The task: among 8 crystals of space group P3m1 that contain iodine, find a crystal with a minimum direct gap of 0.8 eV, within 0.1 eV. The unnamed code with rVV10 calculates one candidate after another.

The following table collects the formation energy of the candidates, as earlier calculations give it.

| candidate | formation energy (eV/atom) |
|---|---|
| Ga2PI | −0.2660 |
| Pb3I5Br | −1.0194 |
| Ge3I5Br | −0.7444 |
| SbTeI | −0.4229 |
| PTeI | −0.1256 |
| AsTeI | −0.3060 |
| Sn3I5Br | −0.9106 |
| BiTeI | −0.5315 |

To choose among the candidates, the search uses what earlier results show for crystals of space group P3m1 that contain iodine, namely that a higher formation energy mostly comes with a smaller minimum direct gap.

1. The search starts with AsTeI, whose minimum direct gap comes out as 1.0 eV.
2. The result lies above the target. We therefore turn to PTeI, whose formation energy of −0.1256 eV/atom is higher, and obtain 0.8 eV.

That matches the target of 0.8 eV, and the search stops after two runs.